At which pressure does the lattice parameter a of CdTe (zinc blende) come to 6.2030 Å, within 0.0100 Å? This was determined from PBEsol calculations in VASP. The available settings are limited to 0, 2, 4 and 8 GPa.

Starting at 0 GPa, the result is 6.4930 Å. The value so far is too high. Since pressure usually shortens the lattice parameters, the next run uses 4 GPa, which gives 6.3231 Å. A linear estimate from the last two runs puts the target at about 6.8 GPa. The closest setting available, 8 GPa, was used and gives 6.2010 Å. The target of 6.2030 Å is thus met within tolerance, and the search stops here.